Which of 13 oxygen-doped crystals has a change in volume per atom of −0.423 %, within 0.080 %? We calculate the change in volume per atom for one candidate at a time, with LDA in VASP.

Earlier calculations have already provided the distance to the site's neighbours of every candidate:

| candidate | crystal structure | defect | mean distance to neighbours (Å) |
|---|---|---|---|
| GaIn2N3 | P3m1 | O-doped, cell of 36 atoms | 2.121 |
| Ge2SiN4 | Pm | O-doped, cell of 28 atoms | 1.879 |
| HfNbCN | R3m | O-doped, cell of 28 atoms | 2.315 |
| Hf4C3N | Pm-3m | O-doped, cell of 32 atoms | 2.329 |
| Nb3B2 | P4/mbm | O-doped, cell of 30 atoms | 2.131 |
| GaAl3N4 | P3m1 | O-doped, cell of 32 atoms | 1.945 |
| Mg2SiGeN4 | Pc | O-doped, cell of 32 atoms | 2.025 |
| ScGaN2 | R-3m | O-doped, cell of 28 atoms | 2.221 |
| NbW2C2N | P3m1 | O-doped, cell of 24 atoms | 2.224 |
| MgB2 | P6/mmm | O-doped, cell of 24 atoms | 1.798 |
| Si3N4 | P6_3/m | O-doped, cell of 28 atoms | 1.792 |
| Ag2F | CdI2 type | O-doped, cell of 27 atoms | 2.313 |
| HfWN | P31m | O-doped, cell of 27 atoms | 2.150 |

Earlier results for oxygen-doped crystals show that those with a larger distance to the site's neighbours mostly have a smaller change in volume per atom. This guides the choice.

The first calculation, for O-doped ScGaN2, gives 0.012 %. Too high. We move to a larger distance to the site's neighbours and take O-doped Ag2F (2.313 Å), which gives −0.465 %. O-doped Ag2F meets the target with −0.465 %, after two runs.